A crystal with a chosen transverse speed of sound among crystals that contain lead

One candidate at a time, MACE-MPA-0 calculations in MACE give the transverse speed of sound of 10 crystals that contain lead, until one reaches 2.743 km/s within 0.070 km/s. Earlier calculations give the mean nearest-neighbour distance of each candidate:

| candidate | structure | mean nearest-neighbour distance (Å) |
|---|---|---|
| PtPb | NiAs type | 2.83 |
| Y2SnPbO6 | R-3 | 2.18 |
| Ca3PbO4 | C2/m | 2.41 |
| In3Ru2Pb | Pmma | 2.78 |
| SrPbO3 | cubic perovskite | 2.32 |
| Zn2GePbO6 | R3 | 1.98 |
| SrSn2PbO6 | Pmm2 | 2.17 |
| Ru4Si3Pb | R3 | 2.46 |
| GaPb2 | I4/mmm | 3.22 |
| MoPb2 | P6_422 | 2.99 |

The choice of candidate follows a pattern seen earlier for crystals that contain lead. Where the mean nearest-neighbour distance is larger, the transverse speed of sound is mostly lower. We begin with SrSn2PbO6. Its transverse speed of sound comes out as 3.113 km/s. Since the value exceeds the target, SrPbO3 follows, with a larger mean nearest-neighbour distance of 2.32 Å. It yields 2.820 km/s. Based on a straight line through the last two values, the target lies at a mean nearest-neighbour distance of approximately 2.36 Å. The closest candidate not yet calculated is Ca3PbO4, at 2.41 Å, and its result is 3.298 km/s. For Ca3PbO4 the value went the wrong way, although the rule of thumb suggested otherwise. The mean nearest-neighbour distance alone does not decide the outcome. Since the value exceeds the target, In3Ru2Pb follows, with a larger mean nearest-neighbour distance of 2.78 Å. It yields 2.014 km/s. The last two results, joined by a straight line, reach the target at a mean nearest-neighbour distance of about 2.57 Å. Next comes Ru4Si3Pb, the closest left at 2.46 Å, which gives 2.752 km/s. This crystal is therefore the one sought, and the search ends after five runs.